The question here is which biaxial strain in the (001) plane gives BaZr2PbO6 (P4/mmm) a mean nearest-neighbour distance of 2.2651 Å, within 0.0008 Å, and we settled it with PBE calculations in VASP. Calculations are available only at -1, -0.5, 0, +0.5 and +1 %, so the answer is limited to these settings.

The first run, at +1 %, gives 2.2806 Å. So far the result is too high. Because stretching a crystal usually moves its atoms apart, the search continued with +0.5 % and obtained 2.2780 Å. The last step helped but did not go far enough, so 0 %, further along, came next and gave 2.2747 Å. A straight line through the last two runs reaches the target at about -1.45 %. The nearest available setting is -1 %, which gives 2.2646 Å. This is within the tolerance, which ends the search after four runs.